Target: a Drude plasma energy of 7.24 eV for AlNi (CsCl type), to within 0.01 eV. Variable: biaxial strain in the (001) plane. Calculations: PBEsol, the unnamed code. Calculations are available only at 0, +0.75, +1.5 and +2.25 %.

Starting at +0.75 %, the value obtained is 7.20 eV. The result lies below the target. To find out which way the value moves, a run at +2.25 % is made, giving 7.15 eV. The straight line through the previous two results meets the target at roughly -0.45 %, so the next run is at 0 %, the closest setting available. It gives 7.24 eV. This satisfies the tolerance for the target value 7.24 eV, and the search ends after three runs.